A crystal with a prescribed bulk modulus from among crystals that contain tungsten

Which of 10 crystals that contain tungsten reaches a bulk modulus of 239.0 GPa, within 8.0 GPa? To answer this, I computed the bulk modulus of one candidate at a time with rev-vdW-DF2 in CP2K 2026.2.

Table 1 lists the volume per atom of each candidate, taken from earlier calculations.

| candidate | structure | volume per atom (Å³) |
|---|---|---|
| WSeS | R3m | 19.4 |
| TaWSe2S2 | P-6m2 | 20.1 |
| WMo3S8 | Cmcm | 17.9 |
| TaNbW2 | F-43m | 16.7 |
| TaW | CsCl type | 16.8 |
| WMoSe4 | P-6m2 | 20.9 |
| WO2 | rutile | 11.0 |
| WO3 | ReO3 type | 13.7 |
| WMo3Te8 | Imm2 | 26.5 |
| NbWMo2S8 | Pmm2 | 18.4 |

Among crystals that contain tungsten, a larger volume per atom has in earlier calculations mostly gone together with a lower bulk modulus, and I relied on this to choose the next candidate. My first calculation was for WMo3Te8, giving 39.1 GPa. The value falls short of the target. I therefore chose a candidate with a smaller volume per atom, namely NbWMo2S8 (18.4 Å³), and obtained 64.0 GPa. The result lies below the target, which calls for a smaller volume per atom. I took WO3, at 13.7 Å³, and its calculation gave 239.9 GPa. This matches the target of 239.0 GPa within the tolerance, so the search ended here after three runs.